We want to find the share of Cu replaced by Ni that brings the distance to the site's neighbours of CoCu4 (C2/m) to 2.5447 Å, with a tolerance of 0.0008 Å, using MACE-MPA-0 calculations in MACE. Only the settings 0, 4.17, 8.33 and 12.5 % are open to calculation, so the search proceeds over this list alone.

Our first run is made at 12.5 %, and it gives 2.5408 Å. With the first setting taken from one end of the range, the value it gives is too low, and so the search can only continue in one direction. Moving on to 8.33 %, we obtain 2.5427 Å. If the last two results are joined by a straight line, the target falls at about 3.9 %. We calculate at 4.17 %, the available setting nearest to it, and get 2.5448 Å. This is within the tolerance of the target, so the search ends here.